# TiCrN2 (P4/mmm): biaxial strain in the (110) plane required for a given Fermi velocity

Calculations with PBEsol in GPAW were used to find at which biaxial strain in the (110) plane the Fermi velocity of TiCrN2 (P4/mmm) came to 4.79 ×10⁵ m/s, within 0.02 ×10⁵ m/s. Only the settings -2.4, -1.2, 0, +1.2 and +2.4 % were open to calculation.

At 0 %, the starting point, the result was 4.95 ×10⁵ m/s. The value lay above the target. Since a single run gave no direction, a second was made at +2.4 %, giving 5.02 ×10⁵ m/s. The previous step had gone the wrong way. With the direction reversed, the next run at −1.2 % gave 4.79 ×10⁵ m/s. This lay within the tolerance, and no further settings were tried.